The share of Pd replaced by Pt required for a target lattice parameter c of PdSe (P4_2/m)

For PdSe (P4_2/m), the share of Pd replaced by Pt is sought at which the lattice parameter c comes to 7.0606 Å within 0.0010 Å. The runs use PET-OMat-S in UPET 0.3.1. Calculations are available only at the following settings: 0, 37.5, 62.5, 87.5 and 100 %.

Starting at 87.5 %, the value comes out as 7.0424 Å.
This is too low, and one run does not show which way to go. A second run at 100 % gives 7.0336 Å.
A straight line through the two latest runs gives about 62 %. Rounded to the nearest setting, 62.5 %, the run yields 7.0500 Å.
A straight line through the last two runs reaches the target at about 38 %. The nearest available setting, 37.5 %, gives 7.0533 Å.
The last step went the right way but not far enough, so the next run is at 0 %. It gives 7.0603 Å.
The target of 7.0606 Å is thus met within the tolerance, and the search stops here.